This record follows a search through 10 crystals of the CsCl type for a maximum atomic spin moment of 3.22 μB, within 0.10 μB. Each candidate is calculated in turn with AM05, using Quantum ESPRESSO. Earlier calculations provide the volume per atom for all candidates. They are collected here.

\begin{tabular}{lr}
\hline
candidate & volume per atom (Å³) \\
\hline
AlFe & 11.45 \\
TiCo & 12.57 \\
MnHg & 16.89 \\
FeRh & 13.00 \\
MnPd & 14.40 \\
CoPt & 12.99 \\
VFe & 11.36 \\
FeCo & 10.89 \\
MnAu & 15.38 \\
MnZn & 12.56 \\
\hline
\end{tabular}

For crystals of the CsCl type, earlier results suggest that a larger volume per atom usually comes with a larger maximum atomic spin moment, and the search follows this. Starting with TiCo, we obtain 0.36 μB. Since the value falls short of the target, MnHg was taken next because of its larger volume per atom of 16.89 Å³. The result is 3.62 μB. The value is too high, which points to a smaller volume per atom. The next choice, MnAu at 15.38 Å³, yields 3.74 μB. Contrary to the rule of thumb, MnAu takes us further from the target. The volume per atom clearly does not decide everything, and we carry on. Since the result exceeds the target, the next choice is MnPd, whose volume per atom of 14.40 Å³ is smaller. It yields 3.82 μB. This did not go as the rule of thumb suggested: MnPd is further from the target. The volume per atom is only part of the picture, so we continue. Since the result exceeds the target, the next choice is FeRh, whose volume per atom of 13.00 Å³ is smaller. It yields 3.19 μB. That matches the target of 3.22 μB, so this crystal is the one sought.